At which biaxial strain in the (010) plane does ZnBeTeSe (Pmm2) have a mean nearest-neighbour distance of 2.346 Å, to within 0.002 Å? Calculations with r2SCAN+D3(BJ) in GPAW 26.7.0 are used to answer this. For now, the runs are limited to the settings -3, -2, -1 and 0 %.

A first run at 0 % comes out at 2.369 Å. Our value at this stage is too high, and stretching a crystal usually moves its atoms apart. The next setting is therefore −2 %, with a result of 2.345 Å. This lies within the tolerance, so the search ends here. By interpolation, the value would be exactly 2.346 Å at about −1.92 %.